To find the pressure at which AlGaPN (P3m1) has a minimum optical phonon frequency of 69.39 cm⁻¹ (within 0.70 cm⁻¹), I did a series of PET-OMat-S runs with UPET. We can run at 0, 1.5, 3 and 6 GPa, but not at anything in between or beyond those.

At 1.5 GPa, the starting point, the result was 72.01 cm⁻¹. That is above the target. To see which way the value moves, a second run was needed, and at 6 GPa it gave 61.48 cm⁻¹.

A linear estimate from the last two points puts the target at roughly 2.6 GPa, so the next run was at 3 GPa, the closest available setting, giving 69.01 cm⁻¹. So 3 GPa does the job, giving 69.01 cm⁻¹ against the target of 69.39 cm⁻¹, and it took three runs.